The question here is at which share of Cu replaced by Zn the distance to the site's neighbours of AlCu (C2/m) reaches 2.6045 Å, within 0.0010 Å. Calculations with PET-OMAD-S in UPET are used to answer it. Only the settings 0, 6.67, 10 and 20 % can be used for the calculations.

The search begins at 10 %. The result is 2.6081 Å. Since the result is too high and the direction is not known from a single run, we try 0 %. This gives 2.5657 Å. The results at 0 % and 10 % bracket the target. A run at 6.67 %, between them, gives 2.6049 Å. That result is close enough to 2.6045 Å, and the search stops.